This search covers 13 crystals of space group R-3m. It looks for a shear modulus of 35 GPa, within 4 GPa. Each run is a PET-OMAD-S calculation in UPET for a single candidate.

Input data: the mean nearest-neighbour distance of each candidate, from earlier calculations.

```
candidate  mean nearest-neighbour distance (Å)
TaW3                                     2.771
ZrSn3Te8                                 2.912
Ca2PBr                                   2.889
TiCu                                     2.656
NaSbTe2                                  3.106
TiMoN2                                   2.103
MgCdSe2                                  2.759
SiPb3S8                                  2.471
Hf2AlC                                   2.434
RbLuSe2                                  2.961
ZnGeN2                                   2.077
TaBiS2                                   2.669
Ta3Al4C6                                 2.059
```

Among crystals of space group R-3m, a larger mean nearest-neighbour distance mostly goes with a lower shear modulus. Earlier results show this. The search uses it as a guide.

RbLuSe2 is calculated first. It gives 25 GPa. The result falls short. The search moves to a smaller mean nearest-neighbour distance. The candidate is Ca2PBr, at 2.889 Å. The result is 23 GPa. Against expectation, Ca2PBr moved the result away from the target. The mean nearest-neighbour distance does not explain everything. Since the value is too low, MgCdSe2 follows. Its mean nearest-neighbour distance of 2.759 Å is smaller. The calculation gives 34 GPa. Its value meets the target of 35 GPa within the tolerance. The search stops with this crystal.